Adjusting share of Bi replaced by As to reach a target lattice parameter c for Bi (R-3m)

Goal: a lattice parameter c of 10.34 Å for Bi (R-3m), within 0.07 Å, by adjusting the share of Bi replaced by As. All runs use PBEsol in SIESTA 5.4.2. Calculations can be run at 0, 12.5, 62.5, 87.5 and 100 %, but not at values in between or beyond these.

My first run is at 0 % and gives 11.77 Å. Because the first run, at the end of the range, gave a value that was too high, I could only move in one direction. I chose 62.5 % and obtained 10.88 Å. That moved toward the target without reaching it. I continue in the same direction to 87.5 % and get 10.81 Å. The change helped but not enough. Going on to 100 %, I get 10.36 Å. This result is close enough to the target of 10.34 Å, and I end the search after four runs.